Calculations with r2SCAN in the unnamed code are used to find a biaxial strain in the (001) plane for Rh (fcc). At that setting, the in-plane stress should equal 7.4 GPa within 0.8 GPa. Only the settings -1.6, -0.8, +0.8 and +1.6 % can be computed. Values between them are not available.

The search starts at -1.6 %, which gives -8.3 GPa.

The current value is too low. We recall that more stretching needs more tensile stress. This points to -0.8 % as the next setting, and the calculation gives -4.0 GPa.

A linear estimate from the last two results points to about +1.32 %. We take the closest setting, +1.6 %, and obtain 7.0 GPa.

This lies within the tolerance of the target, so the search ends.